# Looking for the right mean nearest-neighbour distance among crystals of space group P2/m

We have 12 crystals of space group P2/m and want the one with a mean nearest-neighbour distance of 2.688 Å, allowing 0.030 Å. The mean nearest-neighbour distance is calculated with PBEsol in GPAW 26.7.0 for one candidate at a time.

Each candidate comes with a known mean atomic mass, shown in this table.

```
candidate   mean atomic mass (u)
Zn4Te2SeS                     78
NiAgAu2Sn4                   129
Cd4Te2SeS                    102
Pb8Se5S3                     134
ScCrMo2                       72
TiTa2W3                      160
Hf3GeO8                       61
ZrHf2TiN4                     69
YAl2InN4                      39
Al6CoCu4Ru                    48
PtSnTe2S2                    106
WGe4SnO8                      52
```

Among crystals of space group P2/m, earlier results show the mean nearest-neighbour distance mostly rising with the mean atomic mass: a higher mean atomic mass usually means a larger mean nearest-neighbour distance. This guides the search.

First we calculate Hf3GeO8 and obtain 2.004 Å.

The value is too low, so we choose NiAgAu2Sn4, which has a higher mean atomic mass of 129 u. The calculation gives 2.674 Å.

That meets the target of 2.688 Å within the tolerance, so this is the crystal we wanted.